**Determination of the biaxial strain in the plane normal to [001] at which BeSe (zinc blende) attains a given minimum direct gap**

The minimum direct gap of BeSe (zinc blende) is to be brought to 4.39 eV, with a tolerance of 0.01 eV, by varying the biaxial strain in the plane normal to [001]. All values are obtained from PBEsol calculations in the unnamed code. It is assumed that runs are possible at -3, -2.5, -2, -1.5, 0, +0.5, +1, +1.5, +2, +2.5 and +3 % and at no other settings.

A starting value of 4.28 eV is obtained at 0 %. The value falls short of the target, but one run does not show which way to go. A further run at -3 % is made, and 4.43 eV is obtained. From a linear estimate based on the last two results, the target should be reached near -2.20 %. The run is therefore made at -2 %, the closest setting available, and 4.39 eV is obtained. This is within the tolerance, and the search is ended.